Here we search among 10 crystals of space group P4mm for a maximum zone-centre phonon frequency without LO shift of 552 cm⁻¹. A result within 10 cm⁻¹ counts as a match. We calculate the candidates one after another with optB88-vdW in CP2K. To guide the search, we can use the mean atomic mass, which is known for all candidates. Here it is:

```
candidate  mean atomic mass (u)
Cd4TeSeS2                    90
IrRuSiGe                     99
TiAlIrRu                     92
CsRbICl                      95
BaTiO3                       47
CsKHCl                       52
GeSnO2                       56
ZnGeS2                       51
CaSnO2                       48
SrSnO2                       60
```

When we choose among the candidates, a pattern from earlier results helps. In crystals of space group P4mm, those with a higher mean atomic mass mostly have a lower maximum zone-centre phonon frequency without LO shift.

1. The first candidate is GeSnO2. Its maximum zone-centre phonon frequency without LO shift comes out as 398 cm⁻¹.
2. Too low, so next comes BaTiO3 with a lower mean atomic mass of 47 u, giving 555 cm⁻¹.

This falls within the tolerance, so the search is complete after two runs, and this crystal is our answer.